# Finding the biaxial strain in the (001) plane that gives AlTlH4 (I4/mcm) a chosen volume per atom

We want the biaxial strain in the (001) plane that brings the volume per atom of AlTlH4 (I4/mcm) to 12.64 Å³, to within 0.03 Å³. Calculations with PBE in ABINIT are used to find it. Runs are limited to 0, +1.5, +3 and +4.5 %, and no other setting can be chosen.

At 0 %, the first calculation gives 12.22 Å³. The current value is too low. Since stretching a crystal usually gives it more volume, the next setting has to lie on the side that corrects this, which is +3 %. It gives 12.65 Å³. The result is within the tolerance, which ends the search. Interpolating between the runs, the value would be exactly 12.64 Å³ at about +2.93 %.